Target: a density of 5.271 g/cm³ for Ca2AuBrO2 (R-3m), with a tolerance of 0.020 g/cm³. The setting to vary is the biaxial strain in the (0001) plane, and the calculations use SevenNet-0 in SevenNet. We can only run the calculations at -4.5, -3, -1.5 and 0 %.

We start at 0 % and get 5.204 g/cm³.

So far the result is too low. We know that stretching a crystal usually lowers its density, so the next run uses -1.5 %. It gives 5.314 g/cm³. The search stops here. The results for -1.5 % and 0 %, adjacent settings, enclose the target of 5.271 g/cm³, but neither is close enough. We record -1.5 %, with 5.314 g/cm³, as the closest, and estimate by linear interpolation that the target would be reached at about -0.9 %.